Crystals of four elements: looking for a suitable net spin moment per atom

The question was which of 12 crystals of four elements has a net spin moment per atom of 0.4 μB, to within 0.1 μB. I calculated the net spin moment per atom for one candidate at a time with PBEsol in FLEUR MaX-R8.1. I should mention that the crystal structures were relaxed beforehand with PBE, not with the method used here.

The table below gives the density of states near the Fermi level for each candidate, taken from earlier calculations.

| candidate | DOS within 0.2 eV of the Fermi level (states/eV per atom) |
|---|---|
| Ba2CoMoO6 (Fm-3m) | 0.5 |
| K2LiFeH6 (P4/mmm) | 0.5 |
| Sr2RuSnO6 (C2/m) | 0.5 |
| Mn5NiGeSn (Amm2) | 0.9 |
| MnFeNi3Pt3 (P4mm) | 0.7 |
| La2MnFeO6 (Fm-3m) | 0.2 |
| MnFeCoPt (P4mm) | 0.7 |
| MnNi3Pt3Ru (P4mm) | 1.4 |
| RuWCN (Pmm2) | 0.7 |
| Fe2Co2NiPd (P4/mmm) | 0.9 |
| Sr2NbRuO6 (P4/mmm) | 0.3 |
| YTiAl2O6 (P-3m1) | 0.3 |

For crystals of four elements, previous results suggest that where the density of states near the Fermi level is higher, the net spin moment per atom is mostly larger too. I let that guide the search.

1. MnNi3Pt3Ru was calculated first and gave a net spin moment per atom of 0.9 μB.
2. Being above the target, this pointed towards a lower density of states near the Fermi level, so I took Mn5NiGeSn next, with a density of states near the Fermi level of 0.9 states/eV per atom, and got 1.1 μB.
3. Mn5NiGeSn went the wrong way, contrary to the rule of thumb, which shows that the density of states near the Fermi level is not the whole story. Since the result is above the target, I picked Ba2CoMoO6, whose density of states near the Fermi level is lower, at 0.5 states/eV per atom. It came out at 0.3 μB.

This crystal fits the target, so no further candidates needed checking.